The question is at what strain along [100] under uniaxial stress the uniaxial stress of NiPt7Si6Ge2 (Pm) reaches 1.819 GPa, to within 0.300 GPa. It is answered by calculations with LDA in VASP. For reference, the available settings are -1.6, -0.8, +0.8 and +1.6 %, and no others.

First run at -0.8 %: -1.733 GPa.

Because more stretching needs more tensile stress, and the current value is too low, +1.6 % is the setting to try next. It gives 3.242 GPa.

On a straight line through the last two results, the target would lie at about +0.91 %. The nearest setting to hand is +0.8 %. It gives 1.639 GPa.

Inside the tolerance, so no further runs are needed. Three runs in all.